The aim is to find, among 11 crystals of four elements, one with a minimum direct gap of 4.743 eV (tolerance 0.100 eV). Candidates are calculated one by one using PBEsol in Quantum ESPRESSO 7.5. Geometry relaxation was done separately with PBE, and the resulting structures were used as they stood.

Each candidate's mean atomic mass, known in advance, is as follows.

```
candidate   structure  mean atomic mass (u)
ZnCd3Te3Se        R3m                 108.0
ZrTiSi2O8          P1                  26.9
BaSrTi2O6       Fm-3m                  41.7
KNaTiF6         F-43m                  24.9
Zn3Cd3Se5S       P3m1                  80.0
Sc2AlGaN4         R3m                  30.3
Mg2Zn3CdO6       P3m1                  37.8
Li2TaNbO6        C2/c                  38.4
ZrPbSeO2       P4/mmm                  81.9
TaNbAl2O8          Cm                  38.0
AlGaCu2O4        P2/m                  36.0
```

The choice was guided by earlier results for crystals of four elements: where the mean atomic mass is higher, the minimum direct gap is mostly smaller.

The search begins with Sc2AlGaN4, whose minimum direct gap comes out at 1.397 eV.

Too low. Moving to a lower mean atomic mass, the search takes KNaTiF6, at 24.9 u, which returns 4.795 eV.

The search ends with this crystal, whose result is within the tolerance.